Target: band gap of 0.72 eV, within 0.07 eV, among 10 crystals that contain boron. Method LDA, program CP2K, one candidate per run. The calculations used structures previously relaxed with rVV10.

Known mean atomic masses of the candidates:

\begin{tabular}{lr}
\hline
candidate & mean atomic mass (u) \\
\hline
ScB2N3 (R32) & 18.10 \\
AlB3As2N2 (Pmm2) & 29.66 \\
B6PN5 (R32) & 13.82 \\
ScB3P4 (Amm2) & 25.16 \\
GaInBN3 (Amm2) & 39.56 \\
AlB3Sb2N2 (Pmm2) & 41.37 \\
B6AsN5 (R32) & 17.48 \\
B3SbP4 (Amm2) & 34.76 \\
AlB3N4 (C2/m) & 14.43 \\
B6SbN5 (R32) & 21.39 \\
\hline
\end{tabular}

For crystals that contain boron, a higher mean atomic mass has mostly been found together with a smaller band gap in earlier results. The next candidate was selected on this basis.

First run, AlB3As2N2: band gap 0.00 eV.

Below target, hence a candidate with a lower mean atomic mass: ScB3P4 (mean atomic mass 25.16 u) gives 0.00 eV.

Since the result is too low, B6AsN5 follows, its mean atomic mass being lower at 17.48 u. It gives 1.44 eV.

By the linear estimate, the mean atomic mass should be about 21.32 u. Nearest among the remaining crystals: B6SbN5, 21.39 u, giving 0.74 eV.

This result meets the target of 0.72 eV, so the crystal sought has been found, after four runs.